The aim here is to find the strain along [010] under uniaxial stress that gives TaCoRhRu (Pmmm) a Fermi velocity of 3.997 ×10⁵ m/s, within 0.010 ×10⁵ m/s. I ran the calculations with PBE in FLEUR. All structures come from an earlier relaxation with PBEsol, and I used them as they were. The available settings are -3, -1.5, 0, +1.5 and +3 %. No runs are possible between or beyond these values.

The first run, at 0 %, gave 3.868 ×10⁵ m/s. The value is too low, and one run alone does not show the direction. A second run at +3 % gave 3.755 ×10⁵ m/s. A linear estimate from the last two runs points to about -3.4 %. I used -3 %, the closest available setting, and it gave 4.000 ×10⁵ m/s. Since this lies within the tolerance, no further runs were needed. The search took three runs in total.